## Effect of biaxial strain in the (10-10) plane on the volume per atom of Ti4W5 (P-3m1)

Calculations with PET-OMAD-S, performed in UPET, are used to determine the biaxial strain in the (10-10) plane at which Ti4W5 (P-3m1) attains a volume per atom of 15.406 Å³, within 0.020 Å³. The setting can take only the values -2, -1, 0, +1 and +2 %, and no others are available for calculation.

At 0 %, the first run yields 15.597 Å³.

At this stage the result was too high. It is known that stretching a crystal usually gives it more volume. Accordingly, the search moved to −2 %, where the calculated value was 15.394 Å³.

As this is within the tolerance of the target value, no further runs were made. The search required two runs.